Sought: the thickness of a film with (10-11) faces at which the mean nearest-neighbour distance of MoB2 (P6/mmm) reaches 1.8969 Å, within 0.0008 Å. This is answered by calculations with PBEsol in Quantum ESPRESSO. The available settings are limited to 4.1, 6.1, 8.2 and 10.2 Å.

The first run is made at 10.2 Å. Result: 1.9021 Å. An extreme setting was used first and produced a result above the target. Only one side of the range is left to search. 6.1 Å gave 1.8951 Å. A run at 8.2 Å follows, between 6.1 Å and 10.2 Å, whose results enclose the target. It gives 1.8972 Å. This result lies within the tolerance, so no further runs are needed. Total: three runs.

All runs described above are listed below in the order in which they were made.

\begin{tabular}{lr}
\hline
thickness (Å) & mean nearest-neighbour distance (Å) \\
\hline
10.2 & 1.9021 \\
6.1 & 1.8951 \\
8.2 & 1.8972 \\
\hline
\end{tabular}